## Search for a target band gap among crystals of three elements

I look among 11 crystals of three elements for one with a band gap of 0.894 eV, to within 0.100 eV. Each candidate is calculated in turn with B1WC in VASP 6.6.1. Before these calculations I had relaxed all crystal structures with r2SCAN. For all candidates the mean atomic mass is known beforehand, as listed here:

```
candidate,structure,mean atomic mass (u)
Ga2InN3,Imm2,49.4
Sc2GeTe4,I-4m2,96.1
Al3GaOs2,C2,88.5
Al6As5N,P31m,45.9
Zn2SeS,P-4m2,60.4
In2BiSb,P-4m2,140.1
Ga2InP3,Imm2,57.9
HfTi3Se8,P1,79.5
CaHF,P4/nmm,20.0
LaGaO3,R-3c,51.3
Sr2AuP,Heusler,100.8
```

I go by a trend from earlier results for crystals of three elements: the ones with a higher mean atomic mass mostly have a smaller band gap.

I start with Al3GaOs2: 1.208 eV.

Too high, so next a crystal with a higher mean atomic mass: Sc2GeTe4, at 96.1 u. It gives 0.950 eV.

It matches 0.894 eV within the tolerance, so this is the crystal I wanted.